# Finding the share of O replaced by N at which Si3GeO8 (C2/m) reaches a wanted maximum gap near the Fermi level

Here I determine the share of O replaced by N at which Si3GeO8 (C2/m) reaches a maximum gap near the Fermi level of 2.728 eV, within 0.010 eV, by calculation with PBEsol in ABINIT 10.8.3. For the calculations, I am limited to 0, 4.17, 6.25 and 12.5 %.

At 12.5 % I obtain 2.320 eV.

Starting from the extreme setting gave a value that is too low, so I move inward to 4.17 %. The result is 2.759 eV.

Between 4.17 % and 12.5 % the result passes the target, so my next run is at 6.25 %. It yields 2.726 eV.

That is close enough to the target of 2.728 eV, and I stop.

Interpolation between the runs places exactly 2.728 eV near 6.12 %.